The biaxial strain in the (001) plane at which AlGa7P8 (P-4m2) reaches a target density

For AlGa7P8 (P-4m2), we search for the biaxial strain in the (001) plane that gives a density of 3.85 g/cm³, within 0.01 g/cm³, using r2SCAN+D3(BJ) as implemented in the unnamed plane-wave code. We compute this quantity only at -2.4, -1.2, 0, +1.2 and +2.4 %.

The first run, at 0 %, gives 3.95 g/cm³. The value so far is too high. Since stretching a crystal usually lowers its density, the next run uses +2.4 %, which gives 3.85 g/cm³. This result lies within the tolerance, and the search ends.